For CoAg (R-3m), the task is to tune the thickness of a film with (11-20) faces until the surface energy is 1.618 J/m² to within 0.005 J/m². The calculations were done with PBEsol in SIESTA 5.4.2. Only 5.3, 6.7, 8 and 9.3 Å are available as settings for the runs, so intermediate values can't be checked directly.

First run: 5.3 Å, giving 1.713 J/m².

That first value was too high, and because it came from the setting at the edge of the range, there's just one direction left to try. 8 Å came next and gave 1.637 J/m².

That was a step in the right direction but too small. At 9.3 Å, further on, the result is 1.616 J/m².

That's within the tolerance, so the search is done.